Search for a given effective electron mass in crystals that contain sodium

Which of 12 crystals that contain sodium reaches an effective electron mass of 1.08 mₑ, within 0.04 mₑ? PBEsol calculations in GPAW 26.7.0 test one candidate at a time. Structures come from an earlier relaxation with PBE. Each candidate's band gap, taken from earlier calculations:

| candidate | band gap (eV) |
|---|---|
| Na2SeO (P31m) | 0.5 |
| NaLiN2O6 (R-3) | 3.0 |
| NaLiSe (half-Heusler) | 2.4 |
| K2Na3Ag3Se4 (Cm) | 0.9 |
| Na2HCl (P4/mbm) | 2.6 |
| NaCu2AuHg2I8 (F222) | 0.5 |
| Na3LiBr2Cl2 (Cmm2) | 4.2 |
| NaLi2TiCuSe4 (P-42m) | 1.5 |
| Ba2NaLiP2 (P-62m) | 0.7 |
| NaLiAs2F12 (R-3m) | 4.6 |
| Na2TeO4 (Fddd) | 2.2 |
| Ba2NaLiAs2 (P-62m) | 0.6 |

Earlier results for crystals that contain sodium show that a larger band gap mostly goes with a larger effective electron mass, which guides the choice. The first candidate, Na2SeO, gives 0.41 mₑ. Since the result falls short of the target, the next candidate is chosen with a larger band gap. This is NaLi2TiCuSe4, with a band gap of 1.5 eV, and its calculation yields 1.11 mₑ. The result meets the target of 1.08 mₑ, which ends the search with this crystal.